## Finding a crystal with a chosen effective hole mass among crystals of four elements

Among 9 crystals of four elements, we want the one that reaches an effective hole mass of 0.8 mₑ, within 0.1 mₑ. We compute the effective hole mass with LDA in SIESTA, one crystal after another. The geometry comes from another method: we relax each crystal structure with PBE before computing anything else. Earlier calculations tell us the minimum direct gap of all the candidates. Let us write them down.

| candidate | minimum direct gap (eV) |
|---|---|
| MgZn2SnO4 (C2/m) | 1.289 |
| CdSi2SnO7 (C2) | 2.572 |
| BaTiAl2O6 (P4/mmm) | 0.826 |
| Sr2ZrSnO6 (P4/mmm) | 2.489 |
| Sc2AlInN4 (Cm) | 1.512 |
| MgCd3HgTe5 (Imm2) | 0.422 |
| ZrSi4GeN8 (Pm) | 2.465 |
| HfTiSi2O8 (I-4m2) | 2.557 |
| Pb8Te3Se4S (P3m1) | 0.937 |

If we look at earlier results for crystals of four elements, a larger minimum direct gap mostly comes with a larger effective hole mass. We choose the next candidate with that in mind.

We try CdSi2SnO7 first and find 2.0 mₑ. That is too high, so we pick a crystal with a smaller minimum direct gap: Pb8Te3Se4S, at 0.937 eV, which gives 0.8 mₑ. This crystal meets 0.8 mₑ, and we need to look no further.